The question is which of 11 crystals of two elements has an effective electron mass of 0.084 mₑ, within 0.020 mₑ. The effective electron mass is calculated with PBEsol in VASP 6.6.1, one candidate at a time. The geometries come from a prior relaxation with PBE. Earlier calculations give the minimum direct gap for every candidate. The table lists them.

| candidate | minimum direct gap (eV) |
|---|---|
| Si3N4 (P31c) | 4.6 |
| SnC (P6_3mc) | 0.7 |
| GaN (wurtzite) | 1.7 |
| MgTe (wurtzite) | 2.3 |
| MgS (P6_3mc) | 3.2 |
| BeF2 (P3_121) | 8.3 |
| SiO2 (C222_1) | 5.4 |
| HfO2 (P2_1/c) | 4.0 |
| ZnS (P6_3mc) | 1.9 |
| Si13Ge3 (Pm) | 0.6 |
| Ga2O3 (C2/m) | 2.0 |

For crystals of two elements, earlier results link the minimum direct gap to the effective electron mass. A larger minimum direct gap mostly means a larger effective electron mass. Candidates are chosen accordingly.

The search starts with SiO2. The calculated effective electron mass is 0.544 mₑ.

Too high. The next pick is MgS, whose minimum direct gap is smaller, at 3.2 eV. It gives 0.251 mₑ.

A straight line through the last two results puts the target at a minimum direct gap of about 1.9 eV. Among those left, ZnS comes nearest, at 1.9 eV. It gives 0.160 mₑ.

By a straight line through the last two points, the target needs a minimum direct gap of about 0.8 eV. Of the remaining crystals, SnC is closest with 0.7 eV. It yields 0.070 mₑ.

The condition is fulfilled by this crystal. No further candidates are examined.